Screening crystals that contain indium for a given band gap

Among 10 crystals that contain indium, which reaches a band gap of 3.6 eV to within 0.1 eV? Calculations with VASP 6.6.1 at the r2SCAN level, one crystal at a time, decide it. Relaxation of the structures was done earlier with LDA.

Listed below is the mean atomic mass of each candidate, already known:

```
candidate    structure  mean atomic mass (u)
Al2GaInS6           R3                    43
InCuS             Cmme                    70
Sc2AlIn3N6        C2/m                    45
Al4GaIn3As8       Amm2                    70
Ga2InSb3          Imm2                   103
Ga2InAs3          Imm2                    80
MgIn2GeO6        P-6m2                    42
In2Pt8Se        P4/mmm                   170
Ga3InAs2P2        Amm2                    67
AlGa2InO6           R3                    38
```

Earlier results for crystals that contain indium show that those with a higher mean atomic mass mostly have a smaller band gap, which guides the choice.

We start with Al4GaIn3As8, which gives 1.5 eV. Below the target, hence AlGa2InO6 next, whose mean atomic mass of 38 u is lower. Result: 3.6 eV. The target, 3.6 eV, is met within tolerance, so the search ends with this crystal after two runs.